This memo describes a search among 9 crystals that contain indium for a crystal whose effective electron mass is 0.068 mₑ, within 0.010 mₑ. Each candidate is calculated in turn with r2SCAN+D3(BJ)-ATM in the unnamed plane-wave code.

The table below lists the band gap of every candidate, taken from earlier calculations.

<table>
<tr><th>candidate</th><th>structure</th><th>band gap (eV)</th></tr>
<tr><td>Al2GaIn2As5</td><td>R3m</td><td>0.7</td></tr>
<tr><td>Ga3In5Te2Se2S4</td><td>P3m1</td><td>0.4</td></tr>
<tr><td>In4SbP3</td><td>P-43m</td><td>0.4</td></tr>
<tr><td>Al3InO6</td><td>R-3</td><td>4.5</td></tr>
<tr><td>GaInAg2O4</td><td>C2/m</td><td>0.9</td></tr>
<tr><td>InHO</td><td>Fddd</td><td>2.6</td></tr>
<tr><td>In2SeS</td><td>Pmn2_1</td><td>1.4</td></tr>
<tr><td>GaIn4P5</td><td>R3m</td><td>0.9</td></tr>
<tr><td>In4As3P</td><td>Cmm2</td><td>0.4</td></tr>
</table>

Since earlier results for crystals that contain indium mostly pair a larger band gap with a larger effective electron mass, the band gap of each candidate serves as a guide to its effective electron mass. We start with In4As3P, which gives 0.026 mₑ. Since the value is too low, the next choice is Al2GaIn2As5, with a larger band gap of 0.7 eV. The result is 0.070 mₑ. This is the crystal the search was looking for.